For NbC (rock salt), we search for the pressure that brings the mean nearest-neighbour distance to 2.2178 Å. A result within 0.0005 Å counts as a match. The method is PBEsol, and the program is GPAW. The runs are limited to 0, 1.5, 3 and 4.5 GPa.

We begin with a run at 0 GPa. It gives 2.2215 Å. It is known that pressure usually brings the atoms closer together. The current value is too high, so the next setting was 3 GPa. This run gave 2.2147 Å. The last two runs give a linear estimate of about 1.6 GPa. The nearest available setting is 1.5 GPa. It gives 2.2181 Å. So the target of 2.2178 Å is met within the tolerance. It took three runs.